Finding the biaxial strain in the (11-20) plane that gives Mg3SeS2 (P-3m1) a target density

For Mg3SeS2 (P-3m1), the density should come to 3.171 g/cm³, within 0.009 g/cm³. Calculations with PET-MAD-S 1.6 in UPET 0.3.1 determine the biaxial strain in the (11-20) plane needed. Calculations are available only at the following settings: -2, -1, 0, +1 and +2 %.

The search begins at 0 %, with a result of 3.216 g/cm³. So far the result is too high. It is known that stretching a crystal usually lowers its density. The search therefore continues with +1 % and obtains 3.169 g/cm³. The result is close enough to the target of 3.171 g/cm³, and the search stops here. Between the runs, an interpolation places 3.171 g/cm³ at about +0.96 %.